# Finding a crystal with a target effective hole mass among crystals that contain manganese

Goal: find, among 9 crystals that contain manganese, one with an effective hole mass of 0.125 mₑ (±0.020 mₑ). Each candidate is calculated in turn with LDA in CP2K. Each candidate's band gap, from earlier calculations:

```
candidate           band gap (eV)
MnBi2Te2Se2 (R-3m)          0.422
MgMnSeS (Pmm2)              0.745
MnBi2Te2S2 (R3m)            0.619
MgMnTeSe (Pmm2)             1.530
MnI2 (C2/m)                 1.175
MnSe (R-3m)                 0.350
MnCdTeSe (R3m)              0.302
MgMnS2 (R3m)                0.490
MgMn3S4 (P-4m2)             1.022
```

For crystals that contain manganese, previous calculations show band gap and effective hole mass mostly rising together: a larger band gap, a larger effective hole mass. The choice follows from that. MgMnTeSe goes first and gives an effective hole mass of 0.771 mₑ. Too high. A smaller band gap should help, so MgMn3S4 (1.022 eV) comes next and yields 1.728 mₑ. The result of MgMn3S4 moved away from the target, so the band gap is only part of the picture. Since the value is too high, the next candidate is MnCdTeSe, whose band gap is smaller (0.302 eV). Result: 0.138 mₑ. So this one matches 0.125 mₑ, and the search ends here.